**Looking through crystals that contain strontium for the right maximum zone-centre phonon frequency without LO shift**

The search ran over 13 crystals that contain strontium, looking for a maximum zone-centre phonon frequency without LO shift of 387.2 cm⁻¹ within 20.0 cm⁻¹. Candidates were calculated one after another with PBEsol in VASP. From earlier calculations we already had the volume per atom of each candidate, listed below.

| candidate | structure | volume per atom (Å³) |
|---|---|---|
| SrCo2Si2 | I4/mmm | 15.928 |
| SrZn5 | P6/mmm | 17.804 |
| Sr2CdSe2F2 | P-4m2 | 21.768 |
| SrAlGe | P-6m2 | 24.710 |
| BaSrSi | half-Heusler | 38.352 |
| SrCaPt2O6 | P-6m2 | 13.470 |
| SrNi2As2 | I4/mmm | 17.197 |
| SrCa2As2 | P-3m1 | 29.753 |
| BaSrZr2O6 | R3m | 14.407 |
| SrHfSe3 | cubic perovskite | 27.240 |
| SrBi3 | Cu3Au type | 31.043 |
| Sr2CaTe3 | P-3m1 | 34.494 |
| Sr2Sn | Pnma | 36.620 |

For crystals that contain strontium, earlier results suggested that when the volume per atom was larger, the maximum zone-centre phonon frequency without LO shift was mostly lower. That steered the choice.

We picked SrBi3 to start with, and it came out at 121.4 cm⁻¹.

To bring the value up, the next pick had a smaller volume per atom. It was SrZn5, whose volume per atom was 17.804 Å³, and the result was 217.8 cm⁻¹.

It was too low, so we went for a crystal with a smaller volume per atom. That was SrCaPt2O6, at 13.470 Å³, and it came out at 638.6 cm⁻¹.

Joining the last two results with a straight line, we put the target at a volume per atom of roughly 16.059 Å³. We took SrCo2Si2, the closest one left at 15.928 Å³, and got 399.6 cm⁻¹.

SrCo2Si2 met the target with 399.6 cm⁻¹, after four runs.